Target net spin moment per atom among crystals of space group Pmmm that contain platinum

Candidates are taken from 10 crystals of space group Pmmm that contain platinum and calculated one by one with SIESTA at the PBE level, until one has a net spin moment per atom within 0.03 μB of 1.21 μB.

Earlier calculations give the following density of states near the Fermi level for each candidate.

| candidate | DOS within 0.2 eV of the Fermi level (states/eV per atom) |
|---|---|
| Co2PdPt | 1.2 |
| NiPdPt2 | 1.5 |
| Co2NiPt | 1.1 |
| CoNiCuPt | 1.3 |
| Co2Ni4PdPt | 1.5 |
| Mn2Ni4PdPt | 0.9 |
| LiFeNiPt | 0.7 |
| NiPtRhRu | 1.7 |
| Fe2Ni5Pt | 0.8 |
| FeNi2Pt | 1.0 |

Earlier results for crystals of space group Pmmm that contain platinum show that those with a higher density of states near the Fermi level mostly have a smaller net spin moment per atom. This guides the choice of candidates.

First calculated: NiPtRhRu, with a net spin moment per atom of 0.30 μB.

Below target. A candidate with a lower density of states near the Fermi level is taken: Fe2Ni5Pt, density of states near the Fermi level = 0.8 states/eV per atom, giving 1.21 μB.

The result matches 1.21 μB, so this crystal is the one sought. The search ends after two runs.